**Finding the pressure that gives Sc2SeO2 (I4/mmm) the wanted lattice parameter a**

We seek the pressure at which Sc2SeO2 (I4/mmm) attains a lattice parameter a of 3.54 Å to within 0.01 Å, determining it through PBEsol calculations in VASP. Because runs can be performed only at 0, 3, 6 and 9 GPa, the discussion that follows is confined to these settings.

At 3 GPa, the initial calculation yields 3.56 Å. The result so far was too high, and since pressure usually shortens the lattice parameters, the next run used 9 GPa, which gave 3.51 Å.

A linear estimate based on the two latest runs gives roughly 5.4 GPa, and the calculation at the closest available setting, 6 GPa, returns 3.54 Å. As this result falls within the tolerance around the target of 3.54 Å, the search stopped at this point.